# The mean nearest-neighbour distance of InCuSe2 (Pmn2_1) as a function of biaxial strain in the (010) plane

At which biaxial strain in the (010) plane does the mean nearest-neighbour distance of InCuSe2 (Pmn2_1) come to 2.510 Å, within 0.002 Å? We answer this with calculations using PBE in VASP. Only the settings -2, -1, 0, +1 and +2 % were available for the calculations.

Starting with +1 %, we get 2.500 Å.

The value so far is too low. Since stretching a crystal usually moves its atoms apart, the next setting should lie on the side that corrects this, so we try +2 %, which gives 2.509 Å. Since the result now agrees with the target within the tolerance, no further runs are needed.